For MgZnO2 (Pmn2_1), the biaxial strain in the (001) plane yielding a strain normal to the plane of -1.0 % to within 0.1 % is sought. PBEsol calculations with VASP are used for this purpose. Runs could be performed at -1, -0.5, +0.5 and +1 % only.

The search is started at +1 %, where -1.5 % is obtained.
Because a crystal that is stretched in a plane usually gets thinner across it and the current value was too low, +0.5 % was chosen for the next run, giving -0.8 %.
No setting meets the tolerance. The neighbouring settings +0.5 % and +1 % give results either side of the target of -1.0 %, but neither lies close enough. The nearer is +0.5 %, with -0.8 %, and a straight line between the two results reaches -1.0 % at about +0.64 %.